Which strain along [001] under uniaxial stress brings the minimum direct gap of BaSrZrSnO6 (F-43m) to 4.07 eV, within 0.01 eV, was established by successive PBEsol calculations with VASP 6.6.1. Calculations are available only at -1.5, 0, +1.5 and +3 %, so the search is confined to these settings.

At 0 %, the initial run yields 4.28 eV.

To learn how the value responds, a second run at -1.5 % follows the first, too high, result. It gives 4.37 eV.

A linear estimate based on the two most recent runs places the target near +3.5 %, so the next calculation is made at +3 %, the closest available setting. It yields 4.07 eV.

This is close enough to the target of 4.07 eV, and the search ended after three runs.